**Matching a target work function within sheets that contain tantalum**

We are looking for a crystal among 9 sheets that contain tantalum with a work function of 5.562 eV, give or take 0.060 eV. Each candidate is calculated in turn with r2SCAN in VASP.

Here is the mean nearest-neighbour distance of each candidate, taken from earlier calculations.

| candidate | mean nearest-neighbour distance (Å) |
|---|---|
| Ta3Te4S2 | 2.602 |
| TaNbCS2 | 2.334 |
| Ta2MoS6 | 2.436 |
| TaTeSe | 2.665 |
| TaMo3Te8 | 2.738 |
| TaTe2 | 2.799 |
| TaSnS4 | 2.490 |
| TaMo3S8 | 2.412 |
| TaMo3Se8 | 2.540 |

In earlier results for sheets that contain tantalum, the crystals with a smaller work function were mostly the ones with a larger mean nearest-neighbour distance, so we use the mean nearest-neighbour distance to guide the search.

1. We start with TaMo3Se8, which gives 5.470 eV.
2. Since that falls short, we go for a smaller mean nearest-neighbour distance. TaSnS4, with a mean nearest-neighbour distance of 2.490 Å, gives 5.523 eV.

This is close enough to the target of 5.562 eV, so the search ends with this crystal after two runs.